# Search over strain along [0001] under uniaxial stress for a chosen maximum zone-centre phonon frequency without LO shift of Al2O3 (R3m)

For Al2O3 (R3m) we search for the strain along [0001] under uniaxial stress that gives a maximum zone-centre phonon frequency without LO shift of 825 cm⁻¹ within 1 cm⁻¹. Each run is a PBE calculation in VASP. Runs are possible only at 0, +0.8, +1.6 and +2.4 %.

We start at +2.4 % and get 837 cm⁻¹. Because the first run already used an extreme setting and its value was too high, the search can only move in one direction. We tried +1.6 % next, which gives 833 cm⁻¹. Fitting a straight line to the last two runs gives an estimate of about 0.00 %. We take 0 %, as close as we can get, and obtain 824 cm⁻¹. That meets the target of 825 cm⁻¹ within the tolerance, so no further runs are needed.